### Searching over biaxial strain in the (110) plane for a target mean nearest-neighbour distance in Cr2FeRuN (P4/mmm)

I looked for the biaxial strain in the (110) plane at which Cr2FeRuN (P4/mmm) has a mean nearest-neighbour distance of 2.0245 Å, allowing 0.0010 Å either way, and used PBEsol in VASP for every run. Runs can be done at -1, 0, +1 and +2 % and at no other setting.

I began with a run at 0 % and got 2.0124 Å. The value so far is too low. Since stretching a crystal usually moves its atoms apart, I moved to +2 %, which gave 2.0292 Å. Drawing a straight line through the last two results, I expected the target near +1.4 %. The closest setting I could use was +1 %, which gave 2.0240 Å. Since this lies within the tolerance, no further runs were needed. The search took three runs in total.

All runs mentioned so far are listed below in the order in which they were run.

| strain (%) | mean nearest-neighbour distance (Å) |
|---|---|
| 0 | 2.0124 |
| 2 | 2.0292 |
| 1 | 2.0240 |